## Adjustment of thickness of a film with (11-20) faces to reach a chosen mean nearest-neighbour distance for MgBC (P-6m2)

Calculations with PBEsol in VASP 6.6.1 serve to establish the thickness of a film with (11-20) faces at which MgBC (P-6m2) attains a mean nearest-neighbour distance of 1.842 Å, within 0.001 Å. The available runs are restricted to the settings 5.7, 7.1, 8.5 and 10 Å.

At 8.5 Å, the first run yields 1.863 Å. The value is too high, but one run alone does not indicate the direction of change, so a second run follows at 10 Å, giving 1.870 Å.

The direction of the last step was wrong. A run at 5.7 Å, on the other side, gives 1.842 Å. The value is within the tolerance of the target, so the search stops here, after three runs in total.

The runs described above are listed below in the order in which they were performed.

| thickness (Å) | mean nearest-neighbour distance (Å) |
|---|---|
| 8.5 | 1.863 |
| 10 | 1.870 |
| 5.7 | 1.842 |